# Locating a prescribed lattice parameter a within a set of crystals of space group Pmm2

The search covers 13 crystals of space group Pmm2. The target is a lattice parameter a of 3.87 Å with a tolerance of 0.05 Å, and each candidate is calculated singly with PBE+D3(BJ) in SIESTA. The mean atomic mass of each candidate needs no new calculation. It is given in the table below.

```
candidate,mean atomic mass (u)
ZnHgTeSe,118.1
Si3SnC4,31.4
CaMgAsI,66.6
MgZn3Se4,67.0
Al3GaSb2As2,68.0
GaIn3Sb2As2,100.9
BaSn2PbO6,67.8
ZnSn3O4,60.7
MgCdI2Br2,91.7
Zn2Cd2GeSnO8,48.2
MgZn2HgSe4,83.9
GaInAsP,72.6
AlGaIn2Sb2As2,90.0
```

For crystals of space group Pmm2, those with a higher mean atomic mass have mostly shown a larger lattice parameter a in earlier results. The choice of the next candidate follows this pattern.

The calculation begins with MgZn3Se4 and yields 4.09 Å. This result is too high. A crystal with a lower mean atomic mass is taken next. This is Zn2Cd2GeSnO8, with a mean atomic mass of 48.2 u, and it gives 3.24 Å. A linear estimate from the last two results places the target near a mean atomic mass of 62.1 u. The closest remaining candidate is ZnSn3O4, at 60.7 u. Its result is 3.84 Å. It meets the target of 3.87 Å within the tolerance. The search ends after three runs.